Here is our question. At which share of Ge replaced by Si does the mean nearest-neighbour distance of Ge3N4 (I-43d) reach 1.7478 Å, within 0.0010 Å? We answer it with PET-OMat-S+D3(BJ) calculations in UPET 0.3.1. Only the following settings can be chosen for a run: 0, 16.7, 50, 83.3 and 100 %.

The first run is at 50 %. It gives 1.7632 Å. We are too high. A single run cannot show the right direction. The second run, at 83.3 %, gives 1.7481 Å. That is what we wanted. The target of 1.7478 Å is reached within the tolerance, and the search ends after two runs.